## A survey of crystals that contain niobium in search of a wanted basal-plane Drude plasma energy

Suppose we need a crystal with a basal-plane Drude plasma energy of 5.14 eV, within 0.20 eV, from a set of 16 crystals that contain niobium. Calculations with PBEsol in the unnamed plane-wave code are done for one candidate after another. The table below lists the Fermi velocity of each candidate, taken from earlier calculations.

\begin{tabular}{lrr}
\hline
candidate & structure & mean Fermi velocity (×10⁵ m/s) \\
\hline
Ta3Nb & P4/mmm & 5.20 \\
Nb2AlC & R3m & 4.88 \\
NbWSiC & P3m1 & 2.97 \\
Nb2CuRu & P4/mmm & 3.32 \\
Nb2AlC & R-3m & 4.16 \\
NbGa3 & I4/mmm & 3.50 \\
NbAlPC & P3m1 & 5.35 \\
TaNbP2 & P-6m2 & 3.54 \\
NbSi2 & I4/mmm & 6.79 \\
TiNbSi & P3m1 & 3.78 \\
NbVSi & P3m1 & 4.21 \\
NbMoN & P3m1 & 5.48 \\
NbIn & I4\_1/amd & 3.23 \\
ZrNbN & P3m1 & 3.29 \\
ZrNbC2 & P4/mmm & 6.70 \\
NbRe2 & I4/mmm & 6.33 \\
\hline
\end{tabular}

The choice is guided by a trend seen in earlier results for crystals that contain niobium: a higher Fermi velocity mostly comes with a higher basal-plane Drude plasma energy. We begin with TaNbP2, which gives 1.90 eV. The value lies below the target, so the next candidate should have a higher Fermi velocity. We choose NbMoN (5.48 ×10⁵ m/s) and obtain 6.20 eV. A straight line through the last two results puts the target at a Fermi velocity of about 5.00 ×10⁵ m/s. Of the remaining candidates, Nb2AlC (R3m) comes nearest with 4.88 ×10⁵ m/s, and it gives 5.53 eV. Following a straight line through the previous two results leads to a Fermi velocity of about 4.53 ×10⁵ m/s, so the next candidate is NbVSi, at 4.21 ×10⁵ m/s. It gives 5.23 eV. This crystal is the one we were looking for, found after four runs.